Share of S replaced by Se and the lattice parameter b of BiSbS3 (single layer)

At which share of S replaced by Se does the lattice parameter b of BiSbS3 (single layer) reach 12.232 Å, within 0.020 Å? Calculations with SevenNet-0 in SevenNet answer this question. For this search, the permitted settings are 0, 33.3, 55.6, 88.9 and 100 % and no others.

The first run, at 55.6 %, gives 12.307 Å.

With the value above the target and only one run so far, a second run at 33.3 % is needed. It yields 12.228 Å.

This meets the target: at 33.3 %, the value is 12.228 Å, after two runs in total.